The question here is which of 11 sheets that contain selenium has an ionisation energy of 5.62 eV, within 0.03 eV. We calculate the ionisation energy one candidate at a time with r2SCAN+D4 in VASP 6.6.1. The geometry of each crystal comes from an earlier relaxation with PBE+D3(BJ). From earlier calculations, we already know the band gap of each candidate:

```
candidate             form  band gap (eV)
Bi4Te5Se          2 layers           0.72
As2Se3            2 layers           0.91
In3TeSeS          2 layers           1.37
BiSb3Te3Se3   single layer           0.53
Al2SeS            3 layers           1.85
Bi2Sb4Te3Se6      2 layers           0.70
GaSe              3 layers           1.74
In2SeS            2 layers           1.57
MgIn2Se4          2 layers           1.04
Bi2TeSe2          2 layers           0.99
BiSb3Te4Se2   single layer           0.93
```

Among sheets that contain selenium, earlier results show that a larger band gap mostly comes with a higher ionisation energy. This guides which candidate we try next.

Starting with Al2SeS, the ionisation energy is 5.92 eV. The result exceeds the target. The next choice, In3TeSeS, has a smaller band gap of 1.37 eV and gives 5.69 eV. Too high. MgIn2Se4, whose band gap is 1.04 eV, is smaller in band gap and gives 5.61 eV. This is the one, so we stop the search here.